Finding the strain along [100] under uniaxial stress that gives Ge2SeS (P2_1/m) the wanted band gap

Goal: find the strain along [100] under uniaxial stress at which Ge2SeS (P2_1/m) has a band gap of 0.822 eV, give or take 0.008 eV. Method: PBE in SIESTA 5.4.2. These runs start from structures that rev-vdW-DF2 had already relaxed. The runs are limited to the following settings: -2.4, -1.6, -0.8 and 0 %.

Starting point -2.4 %, result 0.765 eV. The value from the first run is too low, and that run used the end setting of the range. So the only settings worth trying are on the opposite side. With -0.8 % the result is 0.869 eV. A straight line through the last two runs reaches the target at about -1.52 %. The nearest available setting is -1.6 %, which gives 0.817 eV. Close enough to the target of 0.822 eV. Done after three runs.